The aim is to find, among 10 crystals that contain gallium, a crystal whose band gap comes to 0.37 eV within 0.07 eV. The band gap of one candidate at a time is calculated with vdW-DF2 in SIESTA. The calculations start from crystal structures that had previously been relaxed with r2SCAN. Each candidate's mean atomic mass was already known, and these values are collected below.

| candidate | mean atomic mass (u) |
|---|---|
| NbGaRhRu (P4mm) | 91.65 |
| Al2GaIn2P5 (R3m) | 50.82 |
| Al4GaSb5 (Imm2) | 78.65 |
| Al3GaAs2P2 (Pm) | 45.31 |
| GaFeCo2 (Heusler) | 60.86 |
| GaCuSe2 (I-42d) | 72.80 |
| Sc4GaIn2N7 (I4mm) | 41.23 |
| AlGa2As2P (Imm2) | 57.87 |
| ScAl2GaO6 (P-3m1) | 26.46 |
| Sc3Al2GaN6 (Pmm2) | 28.55 |

Among crystals that contain gallium, earlier results indicate that a higher mean atomic mass mostly goes with a smaller band gap, so the search was steered by the mean atomic mass of each candidate.

The first candidate is Sc3Al2GaN6, which gives 1.00 eV. Since the value lies above the target, the search moves to a higher mean atomic mass and takes Sc4GaIn2N7 (41.23 u), which yields 0.39 eV. With this the search ended, since this crystal meets the target of 0.37 eV, after two runs in total.